For a set of 11 crystals that contain aluminium, the task is to find one with a minimum direct gap of 5.69 eV, within 0.20 eV. Candidates are calculated one by one with HSE06@PBE in GPAW 26.7.0. The calculations used crystal structures that had been relaxed beforehand with PBEsol. The following table gives the known mean atomic mass of each candidate.

| candidate | mean atomic mass (u) |
|---|---|
| AlGaIn2Sb4 (Pm) | 101.7 |
| AlInAg2Se4 (I-4) | 84.2 |
| AlIn3O6 (R3) | 46.7 |
| Y2AlN3 (R3) | 41.1 |
| AlHO2 (Pmn2_1) | 15.0 |
| Al2SiGeO7 (Cm) | 24.2 |
| Al4SeS3 (Pm) | 35.4 |
| KAlMo2O8 (P-3m1) | 32.2 |
| LaLuAl2O6 (Fm-3m) | 46.4 |
| LuAl2BiO6 (P4/mmm) | 53.4 |
| Al2Ga2P3Cl3 (C2) | 39.3 |

The next candidate was chosen using a trend from earlier results for crystals that contain aluminium: a higher mean atomic mass mostly goes with a smaller minimum direct gap. The first candidate is AlHO2, and its minimum direct gap comes out as 7.98 eV. Because this is too high, we move to a higher mean atomic mass and calculate Al2Ga2P3Cl3, whose mean atomic mass is 39.3 u. This gives 1.98 eV. The last two results give a linear estimate of about 24.3 u for the mean atomic mass. Among the candidates left, Al2SiGeO7 is closest with 24.2 u, and its result is 5.59 eV. The search stopped here, since this crystal gives the required value within the tolerance.